The question here is at which biaxial strain in the (001) plane the in-plane stress of LaTiO3 (cubic perovskite) reaches -7.05 GPa, within 1.00 GPa. I answered it with WC calculations in SIESTA 5.4.2. The calculations can only be done at -2.4, -1.2, +1.2 and +2.4 %.

A first run is made at +1.2 %. It gives 4.45 GPa. So far the result is too high. Since more stretching needs more tensile stress, the next setting should be -1.2 %. The run with -1.2 % gives -4.89 GPa. The direction of the last step was correct. It was just too small. A run further on, at -2.4 %, gives -10.59 GPa. No setting meets the target of -7.05 GPa. It falls between the results for -2.4 % and -1.2 %, which are neighbours. Both results miss the tolerance. The best choice is -1.2 %, which gives -4.89 GPa. Linear interpolation puts the target at about -1.7 %.